We have 15 films that contain selenium and want the one whose electron affinity is 4.24 eV, give or take 0.07 eV. Using PBEsol in VASP, we compute the electron affinity candidate by candidate.

For reference, these are the band gaps of the candidates from earlier calculations.

| candidate | crystal structure | film | band gap (eV) |
|---|---|---|---|
| Pb4TeSeS2(100) | C2/m | 21.1 Å | 0.5 |
| ZnCd2SeS2(010) | Imm2 | 6.1 Å | 1.6 |
| Cd3Te2Se(100) | Imm2 | 4.5 Å | 2.0 |
| BeCd4Te3Se2(010) | Cm | 6.5 Å | 1.6 |
| Cd4Se3S(10-10) | – | 15 Å, S at the surface | 1.1 |
| Ti2SeO3(101) | – | 10 Å, Se at the surface | 0.9 |
| Mg5SeS4(11-20) | R3m | 6.0 Å | 2.9 |
| La2SeO2(11-20) | P-3m1 | 8.1 Å | 2.2 |
| Pb5Te2Se3(100) | C2/m | 12.7 Å | 0.9 |
| GeSe2(110) | I-42d | 6.1 Å | 1.4 |
| ZnHg2Te2Se(100) | Imm2 | 8.8 Å | 0.7 |
| Cd2SeS(010) | Pmc2_1 | 21.9 Å | 0.9 |
| Al2Se3(010) | Cc | 13.4 Å | 1.9 |
| Sr2PbSe3(001) | – | 9 Å, Sr at the surface | 1.2 |
| ZnCdSeS(010) | Pmc2_1 | 14.1 Å | 1.4 |

Among films that contain selenium, a larger band gap mostly goes with a smaller electron affinity, according to earlier results. That helps us pick the next candidate.

We begin with Ti2SeO3(101), which gives 5.50 eV. Too high, so we move to a larger band gap and try Cd3Te2Se(100) (2.0 eV), which gives 3.51 eV. Below the target, so we choose GeSe2(110), whose band gap of 1.4 eV is smaller, and obtain 4.28 eV. Close enough to 4.24 eV. This crystal is the one we were after.